Which share of Ti replaced by Hf gives TiO2 (I4_1/amd) the lattice parameter c we want?

The task is to find the share of Ti replaced by Hf at which TiO2 (I4_1/amd) has a lattice parameter c of 10.3965 Å, within 0.0400 Å, using MACE-MPA-0 calculations in MACE. Runs are possible at 0, 25, 50, 75 and 100 %, and at no other settings.

At 0 %, the starting point, the result is 9.6967 Å. A shortfall at the very edge of the range tells us where not to look. The search therefore continues on the one remaining side with 25 %, which returns 9.9635 Å. By a linear estimate from the last two runs, the target lies near 66 %. The run at 75 %, the nearest setting available, gives 10.4042 Å. That is within the tolerance, so the search ends after three runs.